# Lattice parameter c of Ba4BiSb (I4mm) as a function of share of Ba replaced by Sr

The question addressed here is at which share of Ba replaced by Sr the lattice parameter c of Ba4BiSb (I4mm) comes to 19.1475 Å, allowing a deviation of 0.0500 Å. Calculations with SevenNet-0, run in SevenNet, are used to answer it. Runs can be carried out at 0, 25, 50 and 100 % and at no other settings.

The first run, at 50 %, gives 18.7518 Å. This is too low, and a single run does not show which way to move, so a second run is made at 100 %, which gives 18.2275 Å. Since the previous step led away from the target, the setting is changed the other way, to 25 %, where the value is 18.9885 Å. A linear estimate from the last two runs places the target near 9 %, so the next run is made at the nearest available setting, 0 %. It yields 19.1812 Å. As this lies within the tolerance of the target, the search ended at this point.